Which of 11 crystals of space group P2/m has a density of 6.557 g/cm³, within 0.300 g/cm³? The density is calculated with PET-OMAD-S in UPET, one candidate at a time. For all candidates the mean atomic mass is known beforehand. The table below gives it.

```json
[
  {"candidate": "NiPtRu2", "mean atomic mass (u)": 114.0},
  {"candidate": "NbW3Si8", "mean atomic mass (u)": 72.4},
  {"candidate": "Mg4TeSe2S", "mean atomic mass (u)": 51.9},
  {"candidate": "ScAl2InN4", "mean atomic mass (u)": 33.7},
  {"candidate": "GePb3", "mean atomic mass (u)": 173.6},
  {"candidate": "Hf5Nb3N8", "mean atomic mass (u)": 80.2},
  {"candidate": "Ti3MoSi8", "mean atomic mass (u)": 38.7},
  {"candidate": "HfPd2PtGe2", "mean atomic mass (u)": 121.9},
  {"candidate": "ScInSeO2", "mean atomic mass (u)": 54.1},
  {"candidate": "TiMo5", "mean atomic mass (u)": 87.9},
  {"candidate": "LaAlAu3Si", "mean atomic mass (u)": 130.8}
]
```

Within crystals of space group P2/m, the density has mostly been higher where the mean atomic mass is higher, according to earlier results. This rule, limited to crystals of space group P2/m, steers the choice of candidates.

For TiMo5, the first candidate, the calculated density is 9.547 g/cm³. Since the result lies above the target, we turn to a crystal with a lower mean atomic mass. This is Mg4TeSe2S, at 51.9 u, and it gives 4.115 g/cm³. Joining the last two results by a straight line, the target falls at a mean atomic mass of roughly 68.1 u. Among those left, NbW3Si8 with 72.4 u is nearest, and its result is 8.832 g/cm³. A linear estimate from the last two results places the target near a mean atomic mass of 62.5 u. The closest remaining candidate is ScInSeO2, at 54.1 u. It gives 5.412 g/cm³. The search stops here without a result. Applied to the results so far, the rule used in this search narrows the mean atomic mass of the wanted crystal to the interval from 54.1 u to 72.4 u. No untried candidate lies in that interval. The closest computed value is 5.412 g/cm³, which is that of ScInSeO2.